The target is a volume per atom of 28.588 Å³ for GaSb (zinc blende), with a tolerance of 0.020 Å³. The setting varied is the strain along [111] under uniaxial stress. Each run uses PBEsol in Quantum ESPRESSO 7.5. Calculations are available only at 0, +0.75, +1.5 and +2.25 %.

A first calculation at 0 % yields 28.485 Å³.

A result that is too low calls for a change of setting. The change is chosen because stretching a crystal usually gives it more volume. +0.75 % is taken next. It yields 28.582 Å³.

This is within the tolerance. The search ends here.